Finding the pressure that gives Li2TaNbO6 (R3) a chosen density

I tried to determine the pressure at which Li2TaNbO6 (R3) reaches a density of 5.8 g/cm³, allowing a deviation of 0.1 g/cm³. All runs were done with PBEsol in Quantum ESPRESSO. Only 0, 3, 6, 9 and 12 GPa could be used as settings in my runs.

For a starting point I chose 9 GPa. This gave 6.3 g/cm³. Because pressure raises the density, and my value was too high, I tried 6 GPa next and obtained 6.1 g/cm³.

I had moved in the right direction but was still short of the target, so my next run was at 0 GPa, further along. The result was 5.8 g/cm³. Because this result is within the tolerance of the target, I did not need any further runs.

For reference, the table gives each of these runs in the sequence I ran them.

\begin{tabular}{lr}
\hline
pressure (GPa) & density (g/cm³) \\
\hline
9 & 6.3 \\
6 & 6.1 \\
0 & 5.8 \\
\hline
\end{tabular}